**The mean nearest-neighbour distance of crystals of space group R3m and the choice of a crystal**

The task is to find which of 13 crystals of space group R3m has a mean nearest-neighbour distance of 2.4584 Å, within 0.0300 Å. The mean nearest-neighbour distance is calculated with PBE in VASP 6.6.1, one candidate at a time. The table below gives the mean atomic mass of each candidate, which is known beforehand.

```
candidate	mean atomic mass (u)
ZnSiBi2	127.9
Ga3In4As7	85.2
MgAl3InCdS8	42.1
Ga2In3Sb4As	104.6
AlAgAu	110.6
MgZn3SnO6	39.6
HgSiBiAs	128.1
AlInO3	38.0
Li2Co3NiO8	27.0
SnPbP2	97.0
HgCdTe2	142.1
Al4GaSb2As3	64.6
Ge4Te3Se	94.0
```

Earlier results for crystals of space group R3m show that those with a higher mean atomic mass mostly have a larger mean nearest-neighbour distance. This guides the choice of the next candidate.

First we calculate Ga2In3Sb4As, which gives 2.7046 Å.

This is too high, so the next candidate should have a lower mean atomic mass: Ga3In4As7, with a mean atomic mass of 85.2 u. It gives 2.5640 Å.

Joining the last two results by a straight line, we expect the target at a mean atomic mass of about 70.6 u. Among those left, Al4GaSb2As3 (64.6 u) is nearest and gives 2.5259 Å.

A straight line through the last two points meets the target at a mean atomic mass of about 28.1 u. The nearest candidate left, Li2Co3NiO8 with 27.0 u, gives 1.8768 Å.

The result lies below the target. We therefore turn to a crystal with a higher mean atomic mass, namely MgAl3InCdS8 (42.1 u), and obtain 2.4660 Å.

With this, the crystal that matches the target of 2.4584 Å has been found.